Locating the wanted effective hole mass among crystals of four elements

Which of 9 crystals of four elements has an effective hole mass of 0.9 mₑ, within 0.1 mₑ? Candidates are calculated one at a time with PBE in VASP.

From earlier calculations, the candidates have the following values of band gap:

\begin{tabular}{lrr}
\hline
candidate & structure & band gap (eV) \\
\hline
SrCaHf2O6 & Cmmm & 3.7 \\
YSc2Al3O9 & Cmmm & 1.6 \\
LaGa2BiO6 & R32 & 2.4 \\
Al3InAs3P & R3m & 0.9 \\
MgCd3HgTe5 & Imm2 & 0.5 \\
NaLiSiH6 & F-43m & 1.5 \\
Mg3Pb3Se4S2 & P4mm & 1.0 \\
KHf2BiO6 & Amm2 & 3.5 \\
Al8GaInSb10 & Cm & 0.7 \\
\hline
\end{tabular}

Within crystals of four elements, candidates with a larger band gap have mostly shown a larger effective hole mass in earlier results, which directs the selection.

The first candidate is Al3InAs3P, with an effective hole mass of 0.3 mₑ.

To raise the result, YSc2Al3O9 is tried, with a larger band gap of 1.6 eV. It gives 0.7 mₑ.

From a straight line through the last two runs, the target lies near a band gap of 2.0 eV. LaGa2BiO6 (2.4 eV) is nearest among the rest and gives 1.5 mₑ.

The search ended without a match. Based on the results so far and the search rule, the wanted crystal should have a band gap between 1.6 eV and 2.4 eV, but no untried candidate falls in that range. The closest result was that of YSc2Al3O9, at 0.7 mₑ.